Target: a maximum zone-centre phonon frequency without LO shift of 349 cm⁻¹ for Ga4TeSeS2 (P3m1), within 2 cm⁻¹. The biaxial strain in the (0001) plane is varied. Runs use PBE+D3(BJ) in GPAW. Runs are available only at -3.6, -2.4, -1.2 and 0 %.

Run 1 at -3.6 % gives 354 cm⁻¹. Since the first value was too high and came from an end setting, the search can only move one way. It moves to -1.2 %, which gives 337 cm⁻¹. A linear estimate from the last two runs puts the target at about -2.9 %. The next run is at -2.4 %, the nearest setting. Result: 345 cm⁻¹. Settings -3.6 % and -2.4 % bracket the target of 349 cm⁻¹. Both miss the tolerance. -2.4 % comes closest, with 345 cm⁻¹. The target would be reached at about -2.9 % on a straight line between them.